Which of the crystals of three elements has the wanted band gap

We search 9 crystals of three elements for a band gap of 2.17 eV, with a tolerance of 0.08 eV. Candidates are calculated one by one using r2SCAN+D4 in the unnamed plane-wave code. All structures had been relaxed beforehand with r2SCAN. Below, the candidates are listed with their known mean atomic mass.

```
candidate       mean atomic mass (u)
MgSiP2 (I-42d)                    29
GaInSe3 (C2/m)                    84
In3AsP2 (Imm2)                    80
ZnCuO2 (P3m1)                     40
CuPN2 (I-42d)                     31
Ga5As4P (Cm)                      68
AlAgO2 (R-3m)                     42
NaMgF3 (Pnma)                     21
Al5As4P (Cm)                      47
```

For crystals of three elements, earlier results link a higher mean atomic mass to a smaller band gap in most cases. The choice of candidates follows this rule.

Starting with In3AsP2, we get 0.68 eV.

The result falls short of the target. We pick a crystal with a lower mean atomic mass, Ga5As4P at 68 u, and obtain 1.21 eV.

A straight line through the last two results puts the target at a mean atomic mass of about 46 u. Of those left, Al5As4P comes nearest (47 u), and it gives 1.80 eV.

The last two results, joined by a straight line, point to a mean atomic mass near 34 u. Running CuPN2, whose mean atomic mass of 31 u is the nearest among those left, gives 2.12 eV.

The result matches the target of 2.17 eV, so this is the crystal sought. The search ends after four runs.